Using r2SCAN in VASP 6.6.1, the pressure was adjusted from run to run to bring the density of LaLuAl2O6 (P-3m1) to 6.52 g/cm³, within 0.02 g/cm³. The available settings are limited to 0, 3, 6, 9 and 12 GPa.

Starting at 3 GPa, the value obtained is 6.32 g/cm³. It is known that pressure raises the density. As the value at this point was too low, 6 GPa was chosen next and returned 6.43 g/cm³. Drawing a straight line through the last two results puts the target near 8.5 GPa. At 9 GPa, the nearest setting available, the value is 6.52 g/cm³. That lies close enough to 6.52 g/cm³, and the search stops after three runs.